Searching among crystals that contain oxygen for a target band gap

To find the crystal among 13 crystals that contain oxygen whose band gap is 1.78 eV, within 0.20 eV, the candidates were calculated one by one with CP2K at the PBE+D3 level. The following table summarises the mean nearest-neighbour distance of each candidate as known from earlier calculations.

```
candidate   structure  mean nearest-neighbour distance (Å)
La2CuO4        I4/mmm                               2.2205
MgSiO3           Imm2                               1.8266
LiNO3            R-3c                               1.4464
AlGa3O6            Cm                               1.8765
LaAlO3           Imma                               2.0240
BaSrAu4O8         I-4                               2.1269
Ca2O             R-3m                               2.4673
CuBiTeO        P4/nmm                               2.5166
BaSnSO2        P4/mmm                               2.3978
AlIn3O6            R3                               2.0100
Bi2SO2         I4/mmm                               2.5168
SiO2             Fddd                               1.6192
Cd4B3SbO10         Cm                               1.6681
```

Earlier results for crystals that contain oxygen show that those with a larger mean nearest-neighbour distance mostly have a smaller band gap, and this trend was used to guide the choice of candidates. The search begins with LiNO3, for which the calculation gives 3.02 eV. The result is too high, which points to a larger mean nearest-neighbour distance. The next candidate is therefore Cd4B3SbO10, with a mean nearest-neighbour distance of 1.6681 Å, and it gives 1.88 eV. This meets the target of 1.78 eV within the tolerance, so the search ends with this crystal after two runs.